The question here is which thickness of a film with (10-10) faces gives AlGaCu2O4 (P-3m1) a minimum direct gap of 1.711 eV, within 0.010 eV. I calculated it with LDA in CP2K 2026.2. I have 5, 7.6, 10.1 and 12.6 Å to choose from when setting up runs, and nothing in between.

I began with 12.6 Å and got 1.415 eV. The next run uses 7.6 Å and gives 1.520 eV. I chose it because the first run, made at the extreme setting, gave a result that was too low, so only settings on one side were left.

Still short of the target in the same direction. At 5 Å the result is 1.711 eV. This meets the target of 1.711 eV within the tolerance, and I stopped after three runs.